The search covers 13 crystals of space group P3_121 and looks for a minimum direct gap of 5.90 eV ± 0.30 eV. Each candidate gets its own HSE06@PBE calculation in GPAW. Structure relaxation precedes these calculations and uses PBEsol. Already known for each candidate is the mean atomic mass, listed here:

```
candidate  mean atomic mass (u)
AlPO4                     20.33
BPO4                      17.63
AlAsO4                    27.65
AlNO4                     17.50
HfO2                      70.16
AlSbO4                    35.46
GaAsO4                    34.77
CdTe                     120.00
SrLi2SiO4                 24.20
InAsO4                    42.29
GaPO4                     27.45
In2O3                     55.53
SiSe2                     62.01
```

Earlier results for crystals of space group P3_121 show a trend: as the mean atomic mass grows, the minimum direct gap mostly falls. This trend steers the choice of the next candidate.

The first candidate is AlNO4, with a minimum direct gap of 7.93 eV. That is too high, so the next candidate has a higher mean atomic mass: InAsO4, at 42.29 u. It gives 4.30 eV. A linear estimate points to a mean atomic mass of roughly 31.36 u. The closest remaining candidate is GaAsO4, with 34.77 u. It yields 5.20 eV. The linear estimate from the last two results is a mean atomic mass of about 28.92 u. The nearest remaining candidate is AlAsO4, at 27.65 u, which gives 6.07 eV. The target is met by AlAsO4, at 6.07 eV.